Among 10 crystals that contain platinum, one with a band gap of 0.929 eV is sought, within 0.100 eV. The band gap comes from HSE06 runs in VASP 6.6.1, one candidate after the other. The structures used here are PBEsol relaxations.

For every candidate the mean atomic mass is known in advance:

```
candidate              mean atomic mass (u)
Pt4Bi5P3 (R3)                         159.8
Na2PtH4 (I4/mmm)                       35.0
MnPtSb (half-Heusler)                 123.9
Rb4TiPtH12 (P-3m1)                     33.2
LaPtBi (half-Heusler)                 181.0
Sc2PdPtBi2 (R3m)                      134.9
PtSn3Se2S6 (C2)                        75.1
PtO2 (Pnnm)                            75.7
PtSeS (P2_1/c)                        102.0
PtSe (P4_2/m)                         137.0
```

In earlier results for crystals that contain platinum, mean atomic mass and band gap mostly move in opposite directions. A candidate with a higher mean atomic mass is therefore expected to have a smaller band gap.

The search starts with Na2PtH4, which gives 3.253 eV.

The last result is too high. A higher mean atomic mass points to PtSe (137.0 u), which gives 0.956 eV.

This is the crystal that was looked for, so the search ends.